**Finding the biaxial strain in the (11-20) plane at which SiGe5 (P3m1) reaches a target density**

For SiGe5 (P3m1), the biaxial strain in the (11-20) plane is varied until the density comes to 4.600 g/cm³, within 0.007 g/cm³. The calculations use MACE-MPA-0 in MACE 0.3.16. The choice of setting is restricted to 0, +0.75, +1.5 and +2.25 %.

The first run, at 0 %, gives 4.752 g/cm³.

The current value is too high. Since stretching a crystal usually lowers its density, the next run uses +1.5 %, which gives 4.652 g/cm³.

A linear estimate from the last two runs puts the target near +2.28 %. The next run is at +2.25 %, the closest setting available, and gives 4.602 g/cm³.

This is within the tolerance, and the search ends after three runs.